Target: a film height of 6.963 Å for BiSbTeSe2 (single layer), within 0.009 Å. Setting varied: biaxial strain in its plane. Method: LDA in GPAW. The data set covers 0, +0.75, +1.5 and +2.25 % and no other settings.

We start at 0 %. This gives 7.133 Å. At the end setting of the first run, the value was too high. So the search can only move one way. +0.75 % comes next, with a result of 7.076 Å. A linear estimate places the target at about +2.24 %. So the next run is at +2.25 %, which gives 6.961 Å. This is within the tolerance. The search ends here.